This entry tracks a search for the pressure that brings the band gap of AlIn2Sb2As (Imm2) to 0.22 eV, within 0.02 eV, using PBE+D4 calculations in CP2K. Bear in mind that we can only look at 0, 1.5, 3 and 4.5 GPa, since those are the settings for which runs can be done here.

The search begins at 0 GPa, which gives 0.00 eV. The first run sat at one end of the available settings and its value came out too low. That leaves only the settings on one side, so the next run uses 1.5 GPa, which gives 0.15 eV. That moved toward the target without reaching it. Going further, to 3 GPa, gives 0.27 eV. The search ends without a match. Settings 1.5 GPa and 3 GPa sit next to each other and bracket the target of 0.22 eV, yet both miss it by more than the tolerance. Of the two, 3 GPa comes closest at 0.27 eV, and linear interpolation puts the target at roughly 2.4 GPa.